Screening crystals that contain gallium for a target minimum direct gap

Question: which of 10 crystals that contain gallium has a minimum direct gap of 2.781 eV, within 0.070 eV? The minimum direct gap is calculated for one candidate at a time with HSE06@PBE in GPAW 26.7.0. Relaxation of the crystal structures had been carried out with PBEsol beforehand.

Each candidate's mean atomic mass is available beforehand, as listed here.

| candidate | mean atomic mass (u) |
|---|---|
| Y5GaN6 (P-6m2) | 49.9 |
| Ga2CdGeN4 (I-4) | 47.6 |
| Ga5InP6 (P3m1) | 54.1 |
| Ga4As3P (Cm) | 66.8 |
| Li3GaN2 (I4_1/amd) | 19.8 |
| Al5GaSb4P2 (Cm) | 62.8 |
| Ga2AsP (I-42d) | 61.3 |
| GaIn3O6 (R3) | 51.0 |
| GaInC3N6 (R3c) | 27.7 |
| GaAlN2 (Cm) | 31.2 |

For crystals that contain gallium, earlier results link a higher mean atomic mass to a smaller minimum direct gap in most cases. The choice of candidates follows that trend.

Run 1: Al5GaSb4P2, with 1.063 eV. With the result too low, the search moves to GaAlN2, whose mean atomic mass is 31.2 u, a lower value. It yields 4.245 eV. The next choice follows a straight line through the last two results, which reaches the target at a mean atomic mass near 45.7 u. Nearest remaining is Ga2CdGeN4 (47.6 u), with 2.072 eV. After three runs, the search ends without a candidate. The guiding rule and the data collected place the required mean atomic mass between 31.2 u and 47.6 u, and no remaining untried candidate lies there. Closest result: Ga2CdGeN4, with 2.072 eV.